Here we're looking for the biaxial strain in the (0001) plane that gives BN (P6_3/mmc) a volume per atom of 8.6 Å³, within 0.1 Å³. The calculations are done with LDA in CP2K. Keep in mind that the choices are -0.75, 0, +0.75 and +1.5 %. We can't do a run at any other setting.

We start at 0 % and get 8.8 Å³.

We know that stretching a crystal usually gives it more volume. With the current value too high, the sensible next step is -0.75 %, and that gives 8.6 Å³. This result meets the target within the tolerance, and with two runs made, we're finished.